Step by step: matching a target surface energy among films that contain strontium

Our goal is a crystal with a surface energy of 0.670 J/m², within 0.040 J/m², chosen from 12 films that contain strontium. The calculations use PET-MAD-S 1.6 in UPET 0.3.1, and we run them for one candidate at a time. Here are the candidates together with their mean nearest-neighbour distances, taken from earlier calculations.

| candidate | crystal structure | film | mean nearest-neighbour distance (Å) |
|---|---|---|---|
| Sr2ZrTiO6(100) | I4/m | 5.6 Å | 2.0165 |
| SrZn2N2(11-20) | P-3m1 | 3.6 Å | 2.0330 |
| SrSnSe2(11-20) | R-3m | 6.6 Å | 2.9689 |
| SrCaCu2P2(11-20) | P-3m1 | 8.0 Å | 2.4715 |
| Sr2CuO3(001) | Immm | 19.0 Å | 2.1339 |
| KSr2AsI2(11-20) | P-6m2 | 4.5 Å | 3.1570 |
| Sr2LaTaAs4(100) | C2/m | 7.1 Å | 2.7775 |
| SrCdSi3(100) | I4mm | 9.3 Å | 2.6353 |
| SrZrO3(100) | Pnma | 11.6 Å | 2.1149 |
| Sr2IBrCl2(11-20) | R3m | 4.8 Å | 2.9064 |
| SrPdP(11-20) | P6_3/mmc | 4.1 Å | 2.5308 |
| SrLa(11-20) | WC type | 7.7 Å | 3.6409 |

When we choose among the candidates, a pattern from earlier results helps. In films that contain strontium, those with a larger mean nearest-neighbour distance mostly have a lower surface energy.

To begin, we calculate SrPdP(11-20) and obtain a surface energy of 1.016 J/m². Since the value exceeds the target, the next candidate should have a larger mean nearest-neighbour distance. The calculation for SrSnSe2(11-20), whose mean nearest-neighbour distance is 2.9689 Å, gives 0.698 J/m². We can stop here: this crystal meets the target of 0.670 J/m².